## Locating a target ionisation energy within a set of films that contain gallium

We sought which of 9 films that contain gallium has an ionisation energy of 4.4 eV, within 0.1 eV, calculating the ionisation energy one candidate at a time with PBE in SIESTA 5.4.2. The geometries were taken from earlier relaxations performed with PBEsol.

The band gap of each candidate is known from earlier calculations and is listed in the following table.

| candidate | crystal structure | film | band gap (eV) |
|---|---|---|---|
| Al5Ga2In3N10(11-20) | – | 8 Å, Ga at the surface | 1.385 |
| SrLaGaO4(100) | I4mm | 3.8 Å | 3.027 |
| GaPO4(100) | I-4 | 4.9 Å | 3.086 |
| AlGa2Sb2P(11-20) | P3m1 | 4.2 Å | 1.515 |
| Ga3SbAsP(11-20) | P3m1 | 8.1 Å | 0.921 |
| AlGa4Sb5(11-20) | R3m | 8.7 Å | 0.681 |
| Ga2S3(010) | Cc | 6.4 Å | 2.070 |
| ScAl2Ga3N6(10-10) | P31m | 14.5 Å | 2.413 |
| Ga2SbAs(11-20) | R3m | 4.2 Å | 1.344 |

For films that contain gallium, earlier results indicate that the ionisation energy is mostly higher where the band gap is larger. We use this to guide the choice.

A first calculation for GaPO4(100) gives 8.1 eV.

Being too high, this led us to a candidate with a smaller band gap, namely AlGa4Sb5(11-20) (0.681 eV), for which the calculation gives 4.5 eV.

With this result, the search has found the crystal it was looking for, after two runs.